### Searching among mercury-doped crystals for a given substitution energy

This section seeks, among 13 mercury-doped crystals, a crystal whose substitution energy equals 5.6 eV to within 0.2 eV, with each candidate calculated in turn using MACE-MPA-0+D3(BJ) as implemented in MACE 0.3.16. For each of the candidates, the distance to the site's neighbours is known from previous calculations, as summarised in the table that follows.

| candidate | crystal structure | defect | mean distance to neighbours (Å) |
|---|---|---|---|
| Cu3AgO2 | R-3m | Hg-doped, cell of 24 atoms | 2.51 |
| GaInAs2 | R3m | Hg-doped, cell of 28 atoms | 2.61 |
| Zn5Te4Se | R3m | Hg-doped, cell of 40 atoms | 2.78 |
| Cu2AgPS4 | I-42m | Hg-doped, cell of 32 atoms | 2.54 |
| NaLiNb2O6 | R3 | Hg-doped, cell of 40 atoms | 2.43 |
| InP | zinc blende | Hg-doped, cell of 32 atoms | 2.57 |
| Al2In3As5 | R3m | Hg-doped, cell of 40 atoms | 2.61 |
| AlGaIn2O6 | P-6m2 | Hg-doped, cell of 40 atoms | 2.19 |
| Sc3Al2GaN6 | Cm | Hg-doped, cell of 24 atoms | 2.26 |
| Al4AsP3 | Amm2 | Hg-doped, cell of 32 atoms | 2.57 |
| Ga4SeS3 | Cm | Hg-doped, cell of 32 atoms | 2.63 |
| GaAlAs2 | P3m1 | Hg-doped, cell of 36 atoms | 2.61 |
| GaInTe2 | P-6m2 | Hg-doped, cell of 32 atoms | 2.85 |

The choice of candidates is guided by earlier results for mercury-doped crystals, in which the substitution energy is mostly lower where the distance to the site's neighbours is larger.

1. Starting with Hg-doped InP, the calculation gives a substitution energy of 0.8 eV.
2. With the value too low, the next choice is Hg-doped AlGaIn2O6, which has a smaller distance to the site's neighbours of 2.19 Å and gives 7.6 eV.
3. A linear estimate based on the last two results suggests a distance to the site's neighbours of about 2.30 Å. Of the remaining crystals, Hg-doped Sc3Al2GaN6 (2.26 Å) lies nearest to this, and its result is 5.7 eV.

This is accordingly the crystal that the search set out to find.